The question was which biaxial strain in the (001) plane brings the density of CaPd2As2 (I4/mmm) to 7.074 g/cm³, give or take 0.009 g/cm³. I answered it with PBEsol runs in VASP. The calculations can only be done at 0, +1, +2 and +3 %, so those are the values to pick from.

The first run, at 0 %, gave 7.197 g/cm³. The value so far is too high. We know that stretching a crystal usually lowers its density. So I tried +2 % next. It gives 7.073 g/cm³. This lies within the tolerance of the target. The search took two runs. Between the runs, an interpolation puts exactly 7.074 g/cm³ near +1.98 %.